# Searching crystals of space group P4/mmm for a target transverse speed of sound

Using PBEsol in the unnamed plane-wave code, I calculate the transverse speed of sound of 9 crystals of space group P4/mmm one at a time until one gives 2.2 km/s within 0.1 km/s. For each candidate, the volume per atom is available from earlier calculations:

```
candidate  volume per atom (Å³)
ZrNbN2                     11.1
Al2RhRu                    13.1
Sn3PbSeS3                  24.9
TiInN2                     11.1
MgPt2W                     15.3
Ca2Ti2O5                   11.9
Ta2PtW                     16.4
HfTiCN                     10.8
AlCu2W                     13.0
```

My choice was guided by earlier results for crystals of space group P4/mmm. In these, a larger volume per atom mostly comes with a lower transverse speed of sound.

My first calculation is for ZrNbN2 and gives 4.5 km/s.

That is too high, so I take a crystal with a larger volume per atom next: Sn3PbSeS3, with 24.9 Å³. It gives 2.3 km/s.

This crystal meets the target of 2.2 km/s, which ends the search.